### Searching crystals that contain lead for a target volume per atom

Calculations with PBE in VASP, performed for one candidate at a time, were used to find which of 12 crystals that contain lead has a volume per atom of 26.220 Å³, within 0.800 Å³. For every candidate, the mean atomic mass is available beforehand, as listed below.

\begin{tabular}{lr}
\hline
candidate & mean atomic mass (u) \\
\hline
Mn2NiAuPb2 (R3m) & 130 \\
GePb2C (Cm) & 125 \\
Sn3Pb4Te7 (C2/m) & 148 \\
BaAl2PbO6 (R32) & 49 \\
VPbO4 (I4\_1/amd) & 54 \\
ZrHf2NbPb4O12 (I4/mmm) & 78 \\
Ba4Hf5PbO15 (P4/mmm) & 76 \\
CsPbICl2 (Pmmm) & 108 \\
TiPbSO2 (P4mm) & 64 \\
TaPb2BiO6 (Amm2) & 90 \\
Sc2PbSe4 (Pnma) & 88 \\
SiGe3Pb2 (P3m1) & 110 \\
\hline
\end{tabular}

In earlier results for crystals that contain lead, those with a higher mean atomic mass were mostly found to have a larger volume per atom, and the candidates were selected accordingly.

Starting with Sn3Pb4Te7, we obtain a volume per atom of 34.349 Å³. Being too high, the value calls for a lower mean atomic mass. For GePb2C, with 125 u, the result is 25.723 Å³. With this result within the tolerance, the crystal meets the target of 26.220 Å³, and no further candidates were examined.